The pressure required for the product of resistivity and mean free path of K (bcc) to reach 17.0 ×10⁻¹⁶ Ω m², within a tolerance of 0.2 ×10⁻¹⁶ Ω m², is located by a series of PBE+D3(BJ) runs in Quantum ESPRESSO 7.5. The search was confined to the discrete settings 0, 1, 2 and 3 GPa.

A value of 21.3 ×10⁻¹⁶ Ω m² results from the initial calculation at 0 GPa. The value from the first run at an extreme setting was found to be too high, which left settings on one side only. 2 GPa was taken next and gave 17.8 ×10⁻¹⁶ Ω m². The direction is confirmed but the distance is too short, so the next run is placed at 3 GPa. It results in 16.9 ×10⁻¹⁶ Ω m². The target of 17.0 ×10⁻¹⁶ Ω m² is thus met within the tolerance, and no further runs were required. Interpolation between the runs places a value of exactly 17.0 ×10⁻¹⁶ Ω m² at about 2.89 GPa.